Searching sheets that contain molybdenum for a target ionisation energy

The search covers 12 sheets that contain molybdenum. The goal is an ionisation energy of 6.713 eV, within 0.070 eV. One by one, candidates get a PBEsol calculation in VASP 6.6.1. Earlier calculations supply one number per candidate: its mean nearest-neighbour distance. The table gives these numbers.

```
candidate   mean nearest-neighbour distance (Å)
WMo2Te2S4                                 2.455
W2MoTe4Se2                                2.625
ZrMo2O8                                   1.783
WMoTeSe3                                  2.551
W2MoS6                                    2.396
MoO2                                      2.024
HfMoSnS6                                  2.449
WMo3S8                                    2.392
MoTeSe                                    2.586
MoGeTe3                                   2.603
Ta2MoS6                                   2.424
WMo2S6                                    2.393
```

Earlier results for sheets that contain molybdenum show a pattern. Those with a larger mean nearest-neighbour distance mostly have a lower ionisation energy. This guides the choice of the next candidate.

First up is W2MoTe4Se2, with an ionisation energy of 4.876 eV. That is too low. So the next crystal should have a smaller mean nearest-neighbour distance. We pick WMo3S8, with 2.392 Å. It gives 5.882 eV. To bring the value up, we need a smaller mean nearest-neighbour distance. MoO2 has 2.024 Å and gives 6.678 eV. That is close enough to 6.713 eV. The search among the crystals ends here.